### Which of the crystals that contain indium has the wanted band gap

Which of 14 crystals that contain indium has a band gap of 2.2 eV, within 0.1 eV? We calculate the band gap for one candidate at a time with HSE03 in VASP 6.6.1. Before these calculations, each structure was relaxed with PBEsol.

The mean atomic mass is already known for each candidate.

| candidate | mean atomic mass (u) |
|---|---|
| In4Sb3P (P-4m2) | 107 |
| Zn2In2CdO6 (R3m) | 52 |
| GaIn4Sb2As3 (Cm) | 100 |
| GaInAs2 (I-42d) | 84 |
| AlIn2P3 (P3m1) | 58 |
| AlIn3SbAs3 (P3m1) | 90 |
| ScAl2InN4 (P2/m) | 34 |
| InAlSb2 (P-4m2) | 96 |
| YSc2InN4 (I4/mmm) | 44 |
| Al3In2Sb2As3 (R3m) | 78 |
| InAsO4 (P3_121) | 42 |
| InAlN2 (P4/mmm) | 42 |
| In2AsP (R3m) | 84 |
| NaInO2 (R-3m) | 42 |

For crystals that contain indium, earlier results show that a higher mean atomic mass mostly goes with a smaller band gap. This guides the choice.

1. The first candidate is Zn2In2CdO6. Its band gap comes out as 1.5 eV.
2. Since the value is too low, the next candidate has a lower mean atomic mass. That is ScAl2InN4, with 34 u. Its result is 2.9 eV.
3. The value is too high. Next comes YSc2InN4, whose mean atomic mass is higher, at 44 u. It gives 1.4 eV.
4. The result falls short of the target, so a lower mean atomic mass is needed. InAlN2 has 42 u and gives 2.2 eV.

The target was 2.2 eV, and this crystal meets it. We stop after four runs.